Problem: at which biaxial strain in the (010) plane does the density of GeSn (C2/m) reach 7.18 g/cm³, within 0.02 g/cm³? We answer this with calculations using PBEsol in VASP. Runs are possible only at the settings -3.6, -2.4, -1.2 and 0 %.

Start with a run at 0 %. This gives 7.04 g/cm³.

We have a value that is too low. It is known that stretching a crystal usually lowers its density. That points the search toward −2.4 %. With −2.4 % we obtain 7.32 g/cm³.

A straight line through the last two runs reaches the target at about −1.2 %. The nearest available setting is −1.2 %. It gives 7.17 g/cm³.

This is within the tolerance. The search ends here.